Screening crystals that contain iron for a given volume per atom

Using SevenNet with SevenNet-0, we calculate the volume per atom of one candidate at a time until one of the 9 crystals that contain iron comes within 0.30 Å³ of 11.36 Å³. We do know one thing in advance: the mean atomic mass of each candidate, listed below.

```
candidate            mean atomic mass (u)
FeNi2Cu (P2/m)                      59.19
FeCoNi (Imm2)                       57.82
FeCo7 (P4/mmm)                      58.55
LaMnFeIr2As12 (P-1)                 90.19
Fe2PdPt (P4/mmm)                   103.30
MnFeSn4 (I422)                      97.60
Fe3NiB4 (Pmn2_1)                    33.68
FePd6Sb (P4/mmm)                   102.02
ZnCrFeHg (P4mm)                     93.45
```

Earlier results for crystals that contain iron show that those with a higher mean atomic mass mostly have a larger volume per atom. We use this to guide the choice.

The search starts at Fe3NiB4, and the volume per atom we obtain is 7.95 Å³.

The result is below the target, so the next candidate should have a higher mean atomic mass. We take FeCoNi, whose mean atomic mass is 57.82 u, and get 11.08 Å³.

This crystal is the one we were looking for, since its result lies within the tolerance of the target.